**Target maximum zone-centre phonon frequency without LO shift of KI (CsCl type) and the corresponding biaxial strain in the (001) plane**

The question is at which biaxial strain in the (001) plane the maximum zone-centre phonon frequency without LO shift of KI (CsCl type) comes to 55 cm⁻¹, within 1 cm⁻¹. It was answered by calculations with PBE using Quantum ESPRESSO 7.5. No settings other than 0, +1, +2 and +3 % can be used in the calculations.

The calculation at 0 %, the first of the series, gave 67 cm⁻¹. With the first run placed at the end of the range and its value found to be too high, the settings on one side were excluded. The calculation at +2 % followed and gave 59 cm⁻¹.

By a linear estimate, the target is reached at about +3.0 %. The run at the nearest setting, +3 %, yielded 55 cm⁻¹. The value agrees with the target of 55 cm⁻¹ within the tolerance, and the search was therefore stopped after three runs.